**Density of AlInAsP (P3m1) as a function of biaxial strain in the (0001) plane**

At what biaxial strain in the (0001) plane is the density of AlInAsP (P3m1) equal to 4.199 g/cm³, within 0.006 g/cm³? PBEsol calculations in VASP give the answer. The search is limited to -1, -0.5, 0, +0.5 and +1 %, as runs at other settings are not possible.

At 0 % the result is 4.265 g/cm³.

So far the result is too high. Because stretching a crystal usually lowers its density, the search moves to +0.5 %, which gives 4.233 g/cm³.

The last two results, joined by a straight line, hit the target at about +1.03 %. A run at +1 %, the nearest setting, gives 4.202 g/cm³.

This meets the target of 4.199 g/cm³ within the tolerance, and the search ends after three runs.

The table gives every run from this text in the order it was made.

```
strain (%)  density (g/cm³)
0                     4.265
0.5                   4.233
1                     4.202
```